For PdPt3Si3Ge (Pm), we search for the strain along [100] under uniaxial stress that gives a mean nearest-neighbour distance of 2.447 Å within 0.001 Å. The calculations use SevenNet-l3i5 in SevenNet 0.13.0. The available settings are -2, -1, 0, +1 and +2 %, and no others.

The first run, at 0 %, gives 2.452 Å.

So far the result is too high, and stretching a crystal usually moves its atoms apart. The search therefore continues with -2 % and obtains 2.448 Å. With this value inside the tolerance, no further run is needed.